Crystals that contain antimony: screening for a target Debye temperature

The task is to find which of 9 crystals that contain antimony has a Debye temperature of 227.0 K, within 6.0 K. The Debye temperature is calculated for one candidate at a time with PET-MAD-S 1.6 in UPET.

The mean nearest-neighbour distance of each candidate is known from earlier calculations and is listed below.

\begin{tabular}{lrr}
\hline
candidate & structure & mean nearest-neighbour distance (Å) \\
\hline
AlGaSbP & Cm & 2.46 \\
Al2GaSbN2 & Cm & 2.05 \\
Al3GaSb2As2 & Pm & 2.53 \\
Al3GaSb2As2 & Cmm2 & 2.53 \\
Al3SbAsP & P3m1 & 2.46 \\
GaIn2Sb2N & P3m1 & 2.42 \\
Sc2Sb2Te5Se & Pm & 2.87 \\
In6SbAs3P2 & P3m1 & 2.62 \\
Al3GaSbAs3 & R3m & 2.50 \\
\hline
\end{tabular}

The choice is guided by a trend seen in earlier results for crystals that contain antimony: where the mean nearest-neighbour distance is larger, the Debye temperature is mostly lower.

1. First, Al3GaSbAs3 was calculated, giving 334.9 K.
2. The result exceeds the target. The next candidate is therefore Sc2Sb2Te5Se, whose mean nearest-neighbour distance is larger at 2.87 Å. Its result was 193.8 K.
3. Too low. Following the rule of thumb, In6SbAs3P2 was chosen next for its smaller mean nearest-neighbour distance of 2.62 Å, and it gave 239.1 K.

The search ends here without a match. On the results so far and the rule that guided the search, the wanted crystal should have a mean nearest-neighbour distance between 2.62 Å and 2.87 Å, yet none of the untried candidates falls in that range. The closest result was that of In6SbAs3P2, at 239.1 K.